Finding the biaxial strain in the (0001) plane that gives CsMnI3 (P6_3/mmc) a chosen density

Calculations with r2SCAN in VASP 6.6.1 locate the biaxial strain in the (0001) plane at which the density of CsMnI3 (P6_3/mmc) comes to 4.67 g/cm³, accepting a deviation of 0.01 g/cm³. We compute this quantity only at -3.6, -2.4, -1.2 and 0 %.

The first run, at 0 %, gives 4.57 g/cm³. Because stretching a crystal usually lowers its density and the present value is too low, we choose -2.4 % as the next setting. It gives 4.77 g/cm³.

A linear estimate from the last two runs puts the target near -1.2 %, so we run at -1.2 %, the closest available setting, and obtain 4.67 g/cm³. This result lies within the tolerance, and the search ends.